Among 11 crystals that contain nitrogen, which one has a band gap of 2.70 eV, within 0.10 eV? I find out with LDA calculations in SIESTA, one crystal at a time. I took crystal structures that had already been relaxed with PBEsol.

The following table gives the known mean atomic mass of every candidate.

```
candidate         mean atomic mass (u)
VN (P-62m)                        32.5
InBN2 (R-3m)                      38.4
Al3Ga2N5 (R3m)                    29.0
TiCrN2 (P4/mmm)                   32.0
GaAlN2 (P-4m2)                    31.2
YSc3Si6N8O6 (Cm)                  25.0
InAlN2 (Pna2_1)                   42.5
Al5Ga2InN8 (Cm)                   31.3
Al3Ga3In2N8 (Pm)                  39.5
ScAl2Ga2N5 (R3m)                  30.8
TiVCo6N2 (Fm-3m)                  48.0
```

For crystals that contain nitrogen, a higher mean atomic mass has mostly gone with a smaller band gap in earlier results, and this guides my choice.

The first candidate is InBN2, and its band gap comes out as 0.35 eV.

Since the value is too low, I move to Al3Ga2N5, whose mean atomic mass is lower at 29.0 u. The result is 3.05 eV.

By a straight line through the two latest results, the target should lie at a mean atomic mass near 30.2 u. The remaining crystal closest to this is ScAl2Ga2N5 (30.8 u). Its result is 2.73 eV.

This is the crystal I was after, which ends the search.